Which thickness of a film with (110) faces gives LiCl (rock salt) an electron affinity of 1.733 eV, within 0.010 eV? Calculations with PBEsol, carried out in Quantum ESPRESSO 7.5, settle this. Runs can be carried out at 3.6, 7.2, 10.7 and 14.3 Å, and at no other setting.

At 7.2 Å, the first calculation gives 1.608 eV. The target lies above this value. A second run at 10.7 Å is needed to see which way the value moves. It returns 1.523 eV. Since the last step went the wrong way, 3.6 Å is tried instead. It gives 1.736 eV. The target of 1.733 eV is thus met within the tolerance. The search ends after three runs.